# Tuning the in-plane stress of WMo3N4 (P6_3mc) through the biaxial strain in the (0001) plane

At which biaxial strain in the (0001) plane does the in-plane stress of WMo3N4 (P6_3mc) reach 6.182 GPa, within 0.800 GPa? Calculations with PET-MAD-S 1.6 in UPET should answer this. Keep in mind that runs are restricted to -2, -1, +1 and +2 %.

We start at -2 % and get -10.117 GPa.

We are too low at the moment. Since more stretching needs more tensile stress, -1 % is the sensible next step. It comes out at -4.713 GPa.

A linear estimate from the last two points puts the target near +1.0 %. We run the closest available setting, +1 %, and get 4.231 GPa.

The last step helped but fell short, so we go on to +2 %, which gives 8.097 GPa.

Between +1 % and +2 % there are no other settings, and the target of 6.182 GPa lies between their results. Neither result is within the tolerance, so no setting fits. The best we have is +2 %, giving 8.097 GPa. A linear estimate places the target near +1.5 %.